Task: find the biaxial strain in the (010) plane at which the density of Zr3TiN4 (Pmmm) reaches 6.93 g/cm³, within 0.02 g/cm³. Calculations use PBE in VASP. Only -1.6, -0.8, 0, +0.8 and +1.6 % are available as settings for the runs.

At 0 %, the first calculation yields 6.77 g/cm³. Status: the value is too low. It is known that stretching a crystal usually lowers its density. Setting -1.6 % lies on the side this indicates, and its result is 6.94 g/cm³. This agrees with the target within tolerance, which ends the search. An interpolation between the runs places exactly 6.93 g/cm³ at about -1.506 %.